**Search over pressure for a target lattice parameter a of Ge3C2 (Imm2)**

The aim is to find the pressure at which Ge3C2 (Imm2) has a lattice parameter a of 2.8772 Å, within 0.0080 Å. Each run is a GFN1-xTB calculation in tblite. The available settings are 0, 4, 8 and 16 GPa, and runs at any other setting are not possible.

Run 1, at 0 GPa: 3.0317 Å.

The search moves to 8 GPa, because the value is too high and pressure usually shortens the lattice parameters. At 8 GPa the result is 2.9333 Å.

A straight line through the last two runs reaches the target at about 12.6 GPa. The nearest available setting is 16 GPa, which gives 2.8735 Å.

This matches the target within tolerance. Three runs in total.